Which strain along [001] under uniaxial stress gives the wanted band gap for AgC2N3 (Cmcm)

The band gap of AgC2N3 (Cmcm) should come to 2.81 eV, within 0.01 eV. The question is which strain along [001] under uniaxial stress achieves this. Runs with vdW-DF-cx in VASP are used to find out. All structures had first been relaxed with r2SCAN. Settings are fixed in advance. They are -1, 0, +1 and +2 %, and runs are possible at these only.

The search starts at +1 %. The result is 2.87 eV.

That is too high. The direction is not yet known. A second run goes at +2 %. It gives 2.82 eV. This is within the tolerance. The search ends.